The strain along [001] under uniaxial stress at which the volume per atom of LaRu4Sb12 (Im-3) equals 23.830 Å³ within 0.020 Å³ is sought. Calculations are carried out with r2SCAN in VASP. No setting other than -0.75, 0, +0.75 and +1.5 % can be used in a run.

Starting at 0 %, the first result is 23.927 Å³. So far the result is too high. It is known that stretching a crystal usually gives it more volume. The search is therefore moved to −0.75 %, and 23.822 Å³ is obtained. The target is thereby met within the tolerance, so no further runs are made. An exact value of 23.830 Å³ is expected at roughly −0.693 %, as estimated by interpolation between runs.